### Tuning the density of AlN (zinc blende) by varying the biaxial strain in the (111) plane

Runs with MEAM in LAMMPS are to find the biaxial strain in the (111) plane at which the density of AlN (zinc blende) is 3.236 g/cm³, within 0.007 g/cm³. Only -2, -1, 0, +1 and +2 % are available as settings.

Start at 0 %, giving 3.273 g/cm³. Because stretching a crystal usually lowers its density and the current value is too high, +1 % is tried next. It gives 3.239 g/cm³. This is within tolerance, and the search ends after two runs.